The question here is which biaxial strain in the (0001) plane brings the density of SiC (wurtzite) to 3.274 g/cm³, within 0.006 g/cm³. We answer it with PBEsol calculations in VASP. Runs are possible at -1, -0.5, 0, +0.5 and +1 %, and at no other settings.

A first calculation at 0 % yields 3.214 g/cm³. The value so far is too low. Since stretching a crystal usually lowers its density, the next setting to try is -1 %, which gives 3.273 g/cm³. That is close enough, and the search ends.